At which biaxial strain in the (001) plane does the mean nearest-neighbour distance of InTe (C2/m) come to 2.8999 Å, within 0.0020 Å? Calculations with PBE+D3(BJ) in VASP 6.6.1 answer this. Only the settings -1.5, -0.75, 0, +0.75 and +1.5 % are available for this search.

A first run at -0.75 % returns 2.8713 Å. The current value is too low. It is known that stretching a crystal usually moves its atoms apart. This points the search to +0.75 %, and the run there gives 2.8884 Å. A linear estimate from the last two runs puts the target near +1.76 %. The run at +1.5 %, the closest setting available, gives 2.8986 Å. With this result inside the tolerance, the search concludes after three runs.